Task: determine the strain along [1-100] under uniaxial stress for which the band gap of Al2GaIn2P5 (R3m) equals 0.826 eV to within 0.010 eV, using PBEsol calculations in VASP. The runs are restricted to 0, +1.2, +2.4 and +3.6 %, and no other settings are available.

The first run, at 0 %, gives 1.104 eV. The first run, at the outermost setting, gave a value that is too high. With that, the search can only move in one direction. Next comes +1.2 %, with a result of 1.018 eV. A straight line through the two latest results meets the target near +3.9 %, so the next run is at +3.6 %: 0.826 eV. This falls within the tolerance, which ends the search.